Which of these 14 crystals that contain zinc has a net spin moment per atom of 1.2 μB, to within 0.1 μB? To find out, we calculate the net spin moment per atom for one candidate at a time, using PBE in VASP 6.6.1. The following table gives one value per candidate: its mean nearest-neighbour distance, as found in earlier calculations.

```
candidate     structure  mean nearest-neighbour distance (Å)
Mn2ZnCu          P4/mmm                                 2.59
Zn2FeSi         Heusler                                 2.62
Mn2ZnCdTe4           Pm                                 2.73
Mn3ZnCd2Te6        P312                                 2.93
Na4ZnFe3As4        Pmm2                                 2.63
Mg2ZnCuO4          Amm2                                 1.96
MnZnF4           I4_1/a                                 2.00
Mg2Zn2CoO5         Imm2                                 2.13
MnZnPb2O4        P4/mmm                                 2.10
Ca8ZnCuO10         R-3m                                 2.35
MnZnCo4S8         F-43m                                 2.28
ZnCr2S4          spinel                                 2.37
Mg2Zn2CdCuO6         Cm                                 2.00
ZnCr2Te4         spinel                                 2.70
```

Earlier calculations on crystals that contain zinc show a trend that guides our choice: crystals of this kind with a larger mean nearest-neighbour distance mostly have a larger net spin moment per atom.

To begin, we calculate MnZnF4 and obtain a net spin moment per atom of 0.8 μB. Since the value is too low, a crystal with a larger mean nearest-neighbour distance is chosen next. This is MnZnCo4S8, with 2.28 Å, and it gives 0.4 μB. Against our expectation, MnZnCo4S8 lands further from the target. This reminds us that the mean nearest-neighbour distance is not the whole story. We carry on with the search. Since the value is too low, a crystal with a larger mean nearest-neighbour distance is chosen next. This is ZnCr2Te4, with 2.70 Å, and it gives 0.9 μB. Too low. So the next pick has a larger mean nearest-neighbour distance. Mn3ZnCd2Te6, with 2.93 Å, gives 1.2 μB. This falls within the tolerance, so the search is complete after four runs, and this crystal is our answer.